The task is to find, among 11 crystals of space group I-4m2 that contain sulfur, a crystal with a band gap of 0.7 eV, within 0.1 eV. Each candidate is calculated in turn with PBEsol in VASP 6.6.1. From earlier calculations we already know the formation energy of each candidate:

| candidate | formation energy (eV/atom) |
|---|---|
| MgZn2Se2S | −0.8728 |
| Cd5TeSe2S2 | −0.5316 |
| Mg5Se2S3 | −1.3284 |
| Mg5Se4S | −1.2506 |
| Mg3Hg2S5 | −0.9120 |
| Pb5SeS4 | −0.2871 |
| HfTiSi2S8 | −0.9452 |
| Hg5Se4S | −0.1912 |
| Mg2Cd3TeS4 | −0.8633 |
| MgCd2SeS2 | −0.8568 |
| Cd3SeS2 | −0.5946 |

Among crystals of space group I-4m2 that contain sulfur, a higher formation energy has mostly gone with a smaller band gap in earlier results, which helps us decide what to try.

Our first calculation is for MgZn2Se2S, and it gives a band gap of 1.8 eV.

Since the result is above the target, we pick a crystal with a higher formation energy, namely Cd5TeSe2S2 (−0.5316 eV/atom). It gives 0.4 eV.

Linear estimate from the last two results: a formation energy of about −0.6047 eV/atom. The nearest remaining candidate is Cd3SeS2, with −0.5946 eV/atom, and it gives 0.8 eV.

This is close enough, so the search ends with this crystal after three runs.